I looked for the share of Ge replaced by Se that gives GeO2 (rutile) a distance to the site's neighbours of 1.8943 Å, allowing 0.0050 Å either way. The calculations use PBEsol in the unnamed plane-wave code. The available runs cover 0, 6.25, 12.5 and 25 % and nothing in between.

My first calculation is at 12.5 %. It gives 1.9970 Å.

That is too high, and one run does not tell me which way to go, so I try 25 % next. It gives 2.0054 Å.

That moved away from the target. I switch to 6.25 %, on the other side, and get 1.9949 Å.

Since the last step fell short, I continue to 0 % and get 1.8956 Å.

This result meets the target within the tolerance, and four runs were enough.